### Finding the strain along [11-20] under uniaxial stress that gives AlGa5N6 (P31m) a chosen uniaxial stress

For AlGa5N6 (P31m), we search for the strain along [11-20] under uniaxial stress at which the uniaxial stress equals 4.3 GPa within 0.6 GPa. All runs use PET-OMat-S in UPET 0.3.1. Runs are possible at -2, -1, +1 and +2 %, and at no other setting.

The search begins at -2 %, which gives -5.9 GPa. The current result is too low. We use the fact that more stretching needs more tensile stress and choose +1 % as the next setting. This run gives 3.1 GPa. The value approaches the target without reaching it, so we run at +2 %. The result is 6.0 GPa. Between the neighbouring settings +1 % and +2 % the result passes the target 4.3 GPa, but neither run lands within the tolerance. Of the two, +1 % gives the closer value, 3.1 GPa. Interpolating linearly, we place the target at roughly +1.4 %.